Adjusting strain along a shortest lattice vector under uniaxial stress to set the minimum direct gap of WSeS (single layer)

Calculations with vdW-DF-C09 in SIESTA 5.4.2 were used to find the strain along a shortest lattice vector under uniaxial stress that brings the minimum direct gap of WSeS (single layer) to 1.761 eV within 0.010 eV. Within this data set, the setting takes the values 0, +1, +2 and +4 % only.

At 0 %, the first calculation yields 1.851 eV. A value that is too high at the very end of the range leaves only the settings on one side to be tried, and the search accordingly moved to +2 %, where the result was 1.732 eV. The target lies between the results at 0 % and +2 %, so the next run was made at +1 %, which gives 1.792 eV. Neither +1 % nor +2 %, which are neighbouring settings, gives a result within the tolerance of the target, although the target of 1.761 eV lies between their results. The closer of the two is +2 %, at 1.732 eV. The target would be reached at about +1.5 % on a straight line between them.